Which of 9 crystals of space group I-42m reaches a minimum direct gap of 1.90 eV, to within 0.08 eV? Candidates are calculated in turn with r2SCAN in GPAW. The following table collects the volume per atom of each candidate from earlier calculations.

```
candidate   volume per atom (Å³)
SrTiAl2O6                  9.962
CaZn3O4                   12.945
Cu2AgPSe4                 21.871
Ti2InAgO6                 11.094
HfZnCu2Se4                22.971
Li2MgGeSe4                24.137
SrZrAl2O6                 10.194
SrHfAl2O6                 10.166
ZrAl2PbO6                 10.391
```

The choice is guided by earlier results for crystals of space group I-42m: in these, a larger volume per atom mostly comes with a smaller minimum direct gap.

1. ZrAl2PbO6 comes first and gives 3.10 eV.
2. This is too high, so a crystal with a larger volume per atom is next: CaZn3O4, with 12.945 Å³. It gives 1.93 eV.

The target of 1.90 eV is met by CaZn3O4, at 1.93 eV, after two runs.